Target: a maximum atomic spin moment of 3.209 μB, within 0.300 μB. Candidates: 8 crystals of space group P4/mmm that contain iridium. Method: PBE in the unnamed code, one calculation per candidate. From previous calculations, the volume per atom of every candidate is known. The table lists them.

```
candidate	volume per atom (Å³)
Al2CoIr	12.7
FeNi4Ir2Ge	12.4
CoIr3C	12.7
Co2Ir2C	11.9
KGdIr2Se6	23.9
KGdIr2S6	20.5
Mn2PdIr	14.1
K2IrMoO6	12.3
```

Among crystals of space group P4/mmm that contain iridium, a larger volume per atom has mostly gone with a larger maximum atomic spin moment in earlier results. That is used here to pick candidates.

We start with FeNi4Ir2Ge. Its maximum atomic spin moment comes out at 2.876 μB.

The result is below the target. Moving to a larger volume per atom, we try Al2CoIr (12.7 Å³), which gives 0.369 μB.

Contrary to the rule of thumb, Al2CoIr moved the result away from the target. Other factors besides volume per atom are at work, so the search continues. Since the value falls short, we turn to KGdIr2S6, with a larger volume per atom of 20.5 Å³. The result is 6.894 μB.

That is too high, so a crystal with a smaller volume per atom is next: Mn2PdIr, whose volume per atom is 14.1 Å³. It gives 3.290 μB.

That is a match, which ends the search after four runs.